Band gap screening of crystals that contain indium

Among 10 crystals that contain indium, we look for one whose band gap equals 1.10 eV within 0.10 eV. The unnamed code calculates the band gap at the r2SCAN+D3(BJ) level for one candidate at a time. The table below lists the mean nearest-neighbour distance of each candidate from earlier calculations.

| candidate | structure | mean nearest-neighbour distance (Å) |
|---|---|---|
| InS | rock salt | 2.803 |
| Sc2AlInN4 | Cm | 2.152 |
| Al3Ga2InN6 | P31m | 1.916 |
| TaNbIn2O8 | P2 | 1.955 |
| Ga3InS4 | P3m1 | 2.378 |
| In2S3 | Cmc2_1 | 2.480 |
| In8TeSe6S | Cm | 2.636 |
| YIn3O6 | Pc | 2.148 |
| In6AsN5 | P31m | 2.192 |
| AlGaIn2N4 | I-4 | 1.964 |

Within crystals that contain indium, a larger mean nearest-neighbour distance mostly means a smaller band gap, as earlier results show. This trend steers the selection.

The search begins with Ga3InS4. Its band gap comes out at 1.76 eV.

To bring the value down, we pick a crystal with a larger mean nearest-neighbour distance, In2S3 at 2.480 Å. It gives 1.76 eV.

Too high. The next choice is In8TeSe6S, with a larger mean nearest-neighbour distance of 2.636 Å, and it returns 0.83 eV.

The search ends without a match. The results so far and the search rule put the wanted crystal at a mean nearest-neighbour distance between 2.480 Å and 2.636 Å, but no untried candidate falls in that range. The closest result belongs to In8TeSe6S, at 0.83 eV.